Finding the biaxial strain in the (001) plane that gives MgZn2CdS4 (I-42m) a target volume per atom

The question addressed here is what biaxial strain in the (001) plane gives MgZn2CdS4 (I-42m) a volume per atom of 21.438 Å³, to within 0.020 Å³. Each step is a calculation with PBEsol, carried out in VASP. The available settings are limited to 0, +0.75, +1.5 and +2.25 %.

Starting at 0 %, the value obtained is 21.328 Å³.

It is known that stretching a crystal usually gives it more volume. As the value at this point was too low, +0.75 % was chosen next and returned 21.441 Å³.

The result falls within the tolerance, which completes the search.